# Screening crystals that contain aluminium for a target band gap

Search among 11 crystals that contain aluminium for a band gap of 2.869 eV, tolerance 0.100 eV. Method: r2SCAN in GPAW 26.7.0, one candidate per run.

Formation energy for each candidate, known from earlier calculations:

| candidate | structure | formation energy (eV/atom) |
|---|---|---|
| AlB2PN2 | I-4m2 | -0.68 |
| Ti4AlSi3 | I4/mmm | -0.52 |
| MgHfAl2O6 | P4/mmm | -2.88 |
| Sc3AlIn2N6 | Cm | -1.21 |
| AlIn2PN2 | I-4m2 | -0.42 |
| TaNb2Al7Ni2 | Cm | -0.31 |
| AlGa3Au2 | Pn-3m | -0.30 |
| Y3AlInN5 | Imm2 | -1.26 |
| YAl3O6 | R3 | -3.34 |
| AlAgSe2 | Pmn2_1 | -0.63 |
| AlGaIn2As4 | P-4m2 | -0.45 |

Earlier results on crystals that contain aluminium are used here. In that group, the band gap is mostly smaller where the formation energy is higher.

1. We start with Sc3AlIn2N6. Result: 1.799 eV.
2. Too low. Next is a crystal with a lower formation energy: Y3AlInN5, at -1.26 eV/atom. It gives 1.358 eV.
3. For Y3AlInN5 the result moved away from the target. The formation energy is a rough guide only. We continue. Since we fell short, the next choice is MgHfAl2O6, with a lower formation energy of -2.88 eV/atom. Its result is 2.845 eV.

This crystal fits the target 2.869 eV. The search ends here, after three runs.